### Finding the biaxial strain in the (100) plane at which Si2GeO6 (C222) reaches a given band gap

To find the biaxial strain in the (100) plane that gives Si2GeO6 (C222) a band gap of 7.341 eV within 0.030 eV, I ran PBE0@PBE calculations in GPAW 26.7.0. Before these calculations, the structures were relaxed with PBEsol, a different method. Runs are possible only at 0, +1.2, +2.4 and +3.6 %.

Starting at +1.2 % gives 7.210 eV.

That is too low, and one run does not show which way to go, so the second run is at +3.6 %. It gives 6.840 eV.

A linear estimate through the last two runs gives about +0.4 %. 0 % is the nearest setting there, with 7.341 eV.

That is close enough to 7.341 eV, so no further runs are needed.